Which pressure gives MgCdSeS (P3m1) a mean nearest-neighbour distance of 2.4585 Å, within 0.0040 Å? Runs with WC in Quantum ESPRESSO settle it. Only 0, 1.5, 3 and 6 GPa are available as settings for the runs.

Starting point: 0 GPa, giving 2.4985 Å. The current result is too high. Because pressure usually brings the atoms closer together, the step goes to 1.5 GPa. It gives 2.4766 Å. A straight line through the last two results points to roughly 2.7 GPa. We take 3 GPa, the nearest setting available, and get 2.4571 Å. The result is close enough to 2.4585 Å, and the search ends here.